## Finding the biaxial strain in the (10-10) plane that gives InSb (wurtzite) the wanted maximum zone-centre phonon frequency without LO shift

For InSb (wurtzite), I'm looking for the biaxial strain in the (10-10) plane that gives a maximum zone-centre phonon frequency without LO shift of 173.5 cm⁻¹ ± 0.5 cm⁻¹, using PBE in CP2K. The runs are limited to the following settings: -1, 0, +1 and +2 %.

At 0 % the result is 170.1 cm⁻¹. The value is below the target, but one run says nothing about the slope. A second run at −1 % gives 173.5 cm⁻¹. Close enough to the target of 173.5 cm⁻¹. Done after two runs.